**Finding a target maximum zone-centre phonon frequency without LO shift among crystals of space group C2/m that contain sulfur**

Among 10 crystals of space group C2/m that contain sulfur, the task is to find one with a maximum zone-centre phonon frequency without LO shift of 243 cm⁻¹, within 6 cm⁻¹. Candidates were run with PBE+D3(BJ) in VASP 6.6.1, one by one.

Below, each candidate is listed with its mean nearest-neighbour distance as found in earlier calculations.

```
candidate  mean nearest-neighbour distance (Å)
Sb4Te3S3                                 2.770
TiSnS4                                   2.467
InS                                      2.552
P2S3                                     2.187
AsPS3                                    2.283
PtSnS4                                   2.446
PtSnSe2S2                                2.484
Hf3Se2S4                                 2.556
SnSeS                                    2.629
Zr3Se4S2                                 2.611
```

The choice is guided by earlier results for crystals of space group C2/m that contain sulfur. In these, crystals with a larger mean nearest-neighbour distance mostly have a lower maximum zone-centre phonon frequency without LO shift.

The search begins with Hf3Se2S4, which gives 313 cm⁻¹. Above the target, so the search turns to a larger mean nearest-neighbour distance. For Sb4Te3S3, with a mean nearest-neighbour distance of 2.770 Å, the result is 246 cm⁻¹. This crystal is the one we were looking for, so the search stops here.